Using PET-MAD-S 1.6 in UPET, we will calculate the transverse speed of sound of 10 crystals of four elements one by one until we find one at 2.197 km/s, allowing a deviation of 0.100 km/s.

Before starting, here is the mean atomic mass of each candidate, which is already known.

| candidate | structure | mean atomic mass (u) |
|---|---|---|
| GaIn3Sb3P | R3m | 101.3 |
| Cd2Hg3Te4Se | C2 | 141.6 |
| Sc2Al3InN6 | C2/m | 30.8 |
| BaSrHf2O6 | P4/mmm | 67.8 |
| Li4Ag2BiSb | P4/nmm | 71.8 |
| AlCuAgPt | Pmmm | 98.4 |
| InCuAg2Au | R3m | 118.2 |
| Al2In3Sb4P | R3m | 91.6 |
| Hf3Nb5C5N3 | Amm2 | 68.9 |
| NaLiNb2O4 | P-3m1 | 35.0 |

Since earlier results for crystals of four elements show that a higher mean atomic mass mostly comes with a lower transverse speed of sound, the mean atomic mass gives us a hint about where to look. First on the list is GaIn3Sb3P, which gives a transverse speed of sound of 2.079 km/s. That falls short, so the next candidate is AlCuAgPt, with a lower mean atomic mass of 98.4 u. Its result is 2.196 km/s. Here we have found the crystal we wanted, after two runs.